Using MACE-MPA-0 in MACE 0.3.16, we look for the strain along [11-20] under uniaxial stress at which the density of CrW2MoN4 (P-3m1) equals 12.179 g/cm³ to within 0.006 g/cm³. Keep in mind that calculations are available only at -0.75, 0, +0.75 and +1.5 %, so the answer has to be one of these settings.

The calculation at 0 % comes out at 12.256 g/cm³. So far the result is too high. Recall that stretching a crystal usually lowers its density. Following that, we try +0.75 % next and obtain 12.219 g/cm³. A straight line through the last two runs reaches the target at about +1.56 %. The nearest available setting is +1.5 %, which gives 12.182 g/cm³. The result lies within the tolerance, and we are done.

The following table gathers every run from the steps above, in the order they were made.

| strain (%) | density (g/cm³) |
|---|---|
| 0 | 12.256 |
| 0.75 | 12.219 |
| 1.5 | 12.182 |